# Screening crystals of space group P3m1 by elastic constant C12

The question is which of 8 crystals of space group P3m1 has an elastic constant C12 of 88.4 GPa, within 4.0 GPa. We calculate the elastic constant C12 one candidate at a time, with MACE-MPA-0 in MACE. The table below gives the volume per atom of the candidates, as found in earlier calculations.

| candidate | volume per atom (Å³) |
|---|---|
| ZrWN | 13.83 |
| GePb3C2 | 22.65 |
| AlIn5Ni3 | 19.46 |
| AlGa3SbAs3 | 25.27 |
| Co3Ag5PdSn3 | 16.96 |
| AlRhRu | 14.07 |
| AlTlAsP | 25.54 |
| Zn8TeSe3S4 | 22.61 |

For crystals of space group P3m1, earlier results suggest that where the volume per atom is larger, the elastic constant C12 is mostly lower. That points us toward the next candidate. For GePb3C2, the first candidate, the elastic constant C12 is 34.0 GPa. The value falls short, so we go to Co3Ag5PdSn3, whose volume per atom of 16.96 Å³ is smaller. We obtain 96.0 GPa. We are above the target, so we move to a larger volume per atom and take AlIn5Ni3 (19.46 Å³). The result is 51.5 GPa. The search closes here without finding the crystal. From what we have computed, and from the rule that steered us, its volume per atom ought to lie between 16.96 Å³ and 19.46 Å³. There is, however, no remaining candidate in that range. Of everything tried, Co3Ag5PdSn3 came closest, with 96.0 GPa.